The task is to find which of 11 crystals that contain hafnium has a volume per atom of 12.20 Å³, within 0.60 Å³. We calculate the volume per atom one candidate at a time with PBEsol in Quantum ESPRESSO.

The table below lists the known mean atomic mass of each candidate.

| candidate | mean atomic mass (u) |
|---|---|
| HfTi5Sn4 (P4/m) | 89.3 |
| HfTi3O8 (P2/c) | 37.5 |
| SrHfCu10 (P6/mmm) | 75.1 |
| Li2HfNiS4 (P2/m) | 47.4 |
| Hf2Ti3N5 (I4/mmm) | 57.1 |
| BaSrHf2Pt4Bi4 (R3m) | 183.2 |
| NaHf2BiO6 (Fm-3m) | 68.5 |
| HfTi2MoN4 (P4/mmm) | 53.3 |
| HfTaVC2 (R3m) | 86.9 |
| BaHfAl2O6 (R32) | 46.6 |
| KLaHf2Se6 (P4/mmm) | 100.9 |

Earlier results show a trend within crystals that contain hafnium. A higher mean atomic mass mostly comes with a larger volume per atom, which points to the next candidate. First, KLaHf2Se6 yields 27.21 Å³. Above target. Next comes HfTi3O8, with a lower mean atomic mass (37.5 u), and the result is 11.97 Å³. That result matches the target within the tolerance, and this crystal is the one the search looks for.